# Setting the mean nearest-neighbour distance of FeNi (P4/mmm) by varying the biaxial strain in the (110) plane

The question is which biaxial strain in the (110) plane gives FeNi (P4/mmm) a mean nearest-neighbour distance of 2.417 Å, with a tolerance of 0.001 Å. LDA calculations in VASP settle it. The choice is limited to 0, +1, +2 and +3 %, since calculations are possible at these settings and at no others.

First, 0 %: the run gives 2.426 Å. The search began at the limit of the available settings, and the result there was too high. With only one direction left open, the next run took +2 % and returned 2.420 Å. The last two runs, joined by a straight line, point to about +3.0 %. At +3 %, the nearest available setting, the result is 2.416 Å. Since the result is within the tolerance, the search ends.